Using LDA in VASP 6.6.1, runs at several settings of the strain along [110] under uniaxial stress are made until the density of CuPd (CsCl type) lies within 0.005 g/cm³ of 11.137 g/cm³. The available settings are limited to -2, -1, 0, +1 and +2 %.

The search begins at 0 %, with a result of 11.169 g/cm³. The value so far is too high. Since stretching a crystal usually lowers its density, the next setting is +2 %, which gives 11.109 g/cm³. The last two runs, joined by a straight line, point to about +1.1 %. At +1 %, the nearest available setting, the result is 11.139 g/cm³. This meets the target of 11.137 g/cm³ within the tolerance, and no further runs are needed.